We search 9 crystals that contain gallium for a band gap of 1.50 eV, within 0.06 eV. Candidates are calculated one by one with vdW-DF-C09 in SIESTA. All crystal structures had been relaxed with PBEsol before these calculations. We already have the mean atomic mass for all candidates. The table lists it.

| candidate | structure | mean atomic mass (u) |
|---|---|---|
| Mn3Ga | Fm-3m | 58.63 |
| GaIn2As3 | Cc | 87.35 |
| Al5GaAs6 | P31m | 54.51 |
| GaCoAgAu | P4mm | 108.37 |
| HfGa2 | I4_1/amd | 105.98 |
| GaAlP2 | R3m | 39.66 |
| TaGaPb2N4 | P4mm | 90.14 |
| Ga5In3N8 | Pm | 50.32 |
| Ba3GaN3 | P6_3/m | 74.82 |

Among crystals that contain gallium, those with a higher mean atomic mass mostly have a smaller band gap, according to earlier results. The search follows this.

First comes GaCoAgAu, with a result of 0.00 eV.

The result falls short of the target, so a lower mean atomic mass is needed. Ga5In3N8 has 50.32 u and gives 0.81 eV.

The value is too low. Next comes GaAlP2, whose mean atomic mass is lower, at 39.66 u. It gives 1.50 eV.

This crystal fits. No further candidate is needed.